## Finding the strain along [0001] under uniaxial stress that gives LiTaO3 (R3c) a chosen minimum direct gap

This section determines the strain along [0001] under uniaxial stress that brings the minimum direct gap of LiTaO3 (R3c) to 3.847 eV within 0.005 eV. The calculations use PBEsol in the unnamed code. Our calculations admit no settings other than -1.6, -0.8, 0, +0.8 and +1.6 %.

The first run, at 0 %, gives 3.818 eV. The value falls short of the target, and one point alone gives no direction. We therefore run at -0.8 % and find 3.845 eV. This meets the target 3.847 eV within the tolerance and ends the search after two runs.